The question here is which thickness of a film with (11-20) faces gives MoC (WC type) a mean nearest-neighbour distance of 2.1135 Å, within 0.0030 Å, and we settled it with PBEsol calculations in Quantum ESPRESSO. The available runs are restricted to 4.3, 5.8, 7.2 and 8.7 Å, and intermediate settings were not computed.

The first run, at 5.8 Å, gives 2.0770 Å. That falls short of the target. To learn which way to move, we ran a second calculation at 8.7 Å, with a result of 2.1129 Å. With this the target of 2.1135 Å is met within the tolerance, and the search is complete.